Search among 11 crystals of space group P3m1 for a phonon-limited resistivity at 300 K of 11.4 μΩ cm, within 2.0 μΩ cm. Each candidate is calculated separately with PBEsol, using the unnamed plane-wave code.

Previous calculations provide the Drude plasma energy of all candidates. They are collected in the following table.

| candidate | Drude plasma energy (eV) |
|---|---|
| Zr2HfC2N | 5.21 |
| HfNbCN | 3.38 |
| HfMoPC | 3.20 |
| NiAuPdSn | 4.76 |
| TaNb2MoC2 | 3.96 |
| TiMoN | 4.90 |
| NbAlPC | 4.27 |
| Al2CuRh | 6.31 |
| NbVN2 | 3.24 |
| TiCuAg | 4.81 |
| ZrHfTiN3 | 7.01 |

The choice is guided by earlier results for crystals of space group P3m1: in these, a higher Drude plasma energy mostly comes with a lower phonon-limited resistivity at 300 K.

The search begins with TiMoN, which gives 15.9 μΩ cm. Since the value exceeds the target, we move to a higher Drude plasma energy and take Zr2HfC2N, whose Drude plasma energy is 5.21 eV. The result is 11.2 μΩ cm. The tolerance is met, and the search ends with this crystal.